We ask which of 12 crystals that contain phosphorus has an elastic constant C33 of 156 GPa, within 9 GPa, and calculate the elastic constant C33 one candidate at a time with MACE-MPA-0 in MACE. Earlier calculations give the volume per atom of each candidate, as the table lists.

| candidate | structure | volume per atom (Å³) |
|---|---|---|
| Sc5PN4 | R-3m | 12.7 |
| In5SbP4 | I-4 | 28.2 |
| Al2PN | P-4m2 | 14.8 |
| Ga4InSb4P | I-4 | 28.7 |
| ZrZn4As2P2 | P4/mmm | 20.2 |
| Al2GaSbP2 | P3m1 | 23.4 |
| In5AsP4 | I-4m2 | 27.2 |
| Al6GaAs6P | R3m | 23.0 |
| Ga5P4N | R3m | 19.0 |
| CrFeP2 | P-3m1 | 11.9 |
| B5Sb2AsP2 | R3m | 14.8 |
| Al3Ga4As6P | I-4m2 | 23.1 |

The search draws on earlier results for crystals that contain phosphorus, in which the elastic constant C33 is mostly lower where the volume per atom is larger.

The search starts with B5Sb2AsP2 and yields 277 GPa. Too high. The next candidate, Al6GaAs6P, has a larger volume per atom (23.0 Å³) and yields 150 GPa. That matches the target of 156 GPa, and the search stops after two runs.